### Pressure needed for Ca2TaBiO6 (I4/m) to reach a target lattice parameter c

The objective was a lattice parameter c of 8.285 Å (tolerance 0.005 Å) for Ca2TaBiO6 (I4/m), adjusted through the pressure. Runs were done in SIESTA with LDA. The calculations could be set up at 0, 2.5, 5 and 10 GPa and at no other settings.

At 0 GPa, the initial run yielded 8.383 Å. It was known that pressure usually shortens the lattice parameters. As the current value was too high, the search moved to 5 GPa, which gave 8.330 Å. By linear estimate from the two latest runs, the target lay near 9.2 GPa. The next run used 10 GPa and gave 8.282 Å. The tolerance was met, and the search ended here.